Screening crystals that contain rubidium for a target bulk modulus

Which of 15 crystals that contain rubidium has a bulk modulus of 40.11 GPa, within 6.00 GPa? The candidates were calculated one at a time with SevenNet-l3i5+D3(BJ) in SevenNet to answer this. The following table gathers the formation energy of the candidates, taken from earlier calculations.

| candidate | formation energy (eV/atom) |
|---|---|
| Cs3RbO2 (R-3m) | −1.0791 |
| Cs3Rb5O4 (Cm) | −1.0508 |
| Rb3Ta3B2O12 (P-62m) | −2.6628 |
| RbInH8N4 (P4/n) | −0.3407 |
| RbK2Ta3B2O12 (Amm2) | −2.6795 |
| CsRbSnF6 (P-3m1) | −2.8630 |
| RbHf2AlS6 (P4/mmm) | −1.3417 |
| Rb3Mo2Cl9 (P6_3/mmc) | −1.5294 |
| RbY2AgF8 (P2/m) | −3.4309 |
| CsRbNaScF6 (F-43m) | −3.4280 |
| RbNaTa2O6 (P4/mmm) | −2.6632 |
| RbN3 (P4/mmm) | −0.2701 |
| RbGaH8N4 (P4/n) | −0.4357 |
| Rb2KTa3B2O12 (Amm2) | −2.6711 |
| CsRbF2 (P4/mmm) | −2.6835 |

The choice of candidates was guided by a trend seen earlier for crystals that contain rubidium: where the formation energy is higher, the bulk modulus is mostly lower.

The first candidate is CsRbF2, whose bulk modulus comes out as 28.87 GPa.

Since the result lies below the target, the next candidate has a lower formation energy. It is CsRbSnF6, at −2.8630 eV/atom, and it gives 24.38 GPa.

The value for CsRbSnF6 runs counter to the rule of thumb and moves away from the target, so the formation energy alone does not settle the matter, and the search continues. Being too low, the result leads to CsRbNaScF6, a candidate with a lower formation energy of −3.4280 eV/atom. Its calculation gives 38.23 GPa.

This is the crystal that was sought, and the search ends here.